# Notes on biaxial strain in the (111) plane and the target minimum direct gap of Mg3CdO4 (Pm-3m)

Question: at which biaxial strain in the (111) plane does the minimum direct gap of Mg3CdO4 (Pm-3m) reach 3.123 eV, within 0.005 eV? Calculations with AM05 in VASP are used to find out. Runs can be done only at -1.5, -1, -0.5 and 0 %.

Run 1, at -1.5 %, yields 3.158 eV. Too high on the first run, which already used an extreme setting. The remaining choices all lie on one side. Trying -0.5 %: 3.087 eV. Drawing a straight line through the two latest results points to roughly -1.01 %. At -1 %, the nearest setting, the value is 3.124 eV. That is within the tolerance of the target, so the search stops here.

The table gives every run from this search, in order of execution.

\begin{tabular}{lr}
\hline
strain (\%) & minimum direct gap (eV) \\
\hline
-1.5 & 3.158 \\
-0.5 & 3.087 \\
-1 & 3.124 \\
\hline
\end{tabular}